I looked for the biaxial strain in the (100) plane at which the in-plane stress of ZrAg5Sn2 (Pmm2) hits -1.6 GPa (tolerance 0.3 GPa), using r2SCAN in VASP 6.6.1. Runs are only available at -2, -1, +1 and +2 %.

At -2 % the result is -3.1 GPa.

More stretching needs more tensile stress. With the current value too low, that points to -1 %, and the run there gives -1.4 GPa. Close enough to -1.6 GPa, so that ends the search after two runs.